Using PBE in CP2K 2026.2, I searched for the biaxial strain in the (001) plane at which the minimum direct gap of Zn4TeS3 (Cm) equals 0.737 eV, within a tolerance of 0.007 eV. As it stands, we can compute results at -3, -2, -1 and 0 % and at no other settings.

A first run at −1 % gave a value of 0.698 eV. The result is too low, but a single run cannot indicate the direction. A second run at 0 % gave 0.737 eV. As this is within the tolerance, no further runs were needed. The search took two runs in total.